Tuning the lattice parameter a of MoN (NiAs type) by pressure

This study addressed the pressure required for a lattice parameter a of 2.823 Å in MoN (NiAs type), within 0.001 Å. The lattice parameter a was calculated with optB86b-vdW using VASP. Only the settings 0, 2.5, 5, 7.5 and 10 GPa were available for the calculations.

At 0 GPa, the initial run resulted in 2.845 Å. The result was too high, so the next setting was taken on the side indicated by the relation that pressure usually shortens the lattice parameters. 5 GPa was then calculated, giving 2.830 Å. A linear estimate based on the last two runs gave about 7.3 GPa, and the next calculation was made at the nearest setting, 7.5 GPa. It gave 2.823 Å. The target of 2.823 Å was thus met within the tolerance, and no further runs were made.